# Finding the biaxial strain in the (010) plane at which TaWN2 (Pmm2) reaches a target maximum zone-centre phonon frequency without LO shift

Target: a maximum zone-centre phonon frequency without LO shift of 590.45 cm⁻¹ for TaWN2 (Pmm2), within 2.00 cm⁻¹. Setting to vary: biaxial strain in the (010) plane. Each value is calculated with PBEsol in the unnamed plane-wave code. The setting is limited to a fixed set. It can take -0.5, 0, +0.5 and +1 %, and nothing in between.

At 0 %, the first run gives 602.23 cm⁻¹. Too high. With one point the direction is unclear. A second run at +0.5 % gives 594.22 cm⁻¹. Right direction, too short a step. Next run: +1 %. Result: 585.99 cm⁻¹. We stop here with no setting found. The results for +0.5 % and +1 % lie on either side of 590.45 cm⁻¹, and no setting lies between them. Both miss the tolerance. The closest result is 594.22 cm⁻¹, from +0.5 %. The target would be reached at about +0.73 % on a straight line.